Here is how I found the strain along [001] under uniaxial stress at which BaTiO3 (Amm2) has a transverse strain of -0.073 %, to within 0.020 %. All runs were done with PET-OMat-S+D3(BJ) in UPET 0.3.1. Bear in mind that the calculations can be set up at -1.5, -0.75, +0.75 and +1.5 % and at no other settings.

My starting point was +1.5 %, and the result there was -0.154 %.

The value so far was too low, and since a crystal that is stretched in one direction usually shrinks across it, the next setting had to lie on the side that corrects this. I chose +0.75 %, which gave -0.079 %.

Since this lies within the tolerance, the search was complete after two runs.